## Screening crystals of space group R3 that contain oxygen for a target elastic constant C44

This search looks for an elastic constant C44 of 72.0 GPa, within 2.0 GPa, among 10 crystals of space group R3 that contain oxygen. Each candidate is calculated in turn, using PBEsol in VASP.

Earlier calculations provide the formation energy for all candidates, as listed here.

```
candidate	formation energy (eV/atom)
LiTaNbAgO6	-2.343
LuScAlInO6	-2.943
ScAlGaBiO6	-2.440
YAlGaInO6	-2.575
LiHgAs3O6	-1.160
ZnCdSi2O6	-2.181
Mg2SiGeO6	-2.563
AlIn3O6	-1.994
LuYSc2O6	-3.558
CaZn5O6	-1.717
```

For crystals of space group R3 that contain oxygen, earlier results link the two properties. Those with a higher formation energy mostly have a lower elastic constant C44. The next candidate is chosen on this basis.

The search begins with LuScAlInO6, which gives 75.2 GPa. This is too high. So a crystal with a higher formation energy is next: YAlGaInO6, with -2.575 eV/atom. It gives 78.2 GPa. YAlGaInO6 goes the wrong way. The formation energy alone does not decide the result. We continue. To lower the result, the next crystal has a higher formation energy: ScAlGaBiO6, -2.440 eV/atom, giving 72.1 GPa. This crystal meets the target of 72.0 GPa. The search ends here.